**Searching crystals that contain iron for a target minimum direct gap**

The task is to pick out, from 11 crystals that contain iron, one with a minimum direct gap of 1.7 eV within 0.1 eV. The candidates are calculated singly with HSE06 in VASP. All geometries come from an earlier relaxation with PBEsol. The mean atomic mass is already known for every candidate and is listed below.

```
candidate  structure  mean atomic mass (u)
FeSbS         P2_1/c                  69.9
LaFeO3          R-3c                  48.6
CaMgFeH6       F-43m                  14.0
FeS2            Pa-3                  40.0
FePI          Pmn2_1                  71.2
FeSi           P2_13                  42.0
SrMgFeH6       F-43m                  19.3
BaTiFe2O6         R3                  39.3
FeSeS         Pmn2_1                  55.6
BaHfFe2O6         R3                  52.4
MgZnFeH6       F-43m                  16.8
```

In earlier results for crystals that contain iron, those with a higher mean atomic mass have tended to show a smaller minimum direct gap, and we use that to choose the next candidate. Starting with FeSeS, we get a minimum direct gap of 2.2 eV. The value is too high, so we went for FeSbS, which has a higher mean atomic mass of 69.9 u. It gives 1.7 eV. With that, we have found the crystal we wanted, and no further candidates need checking.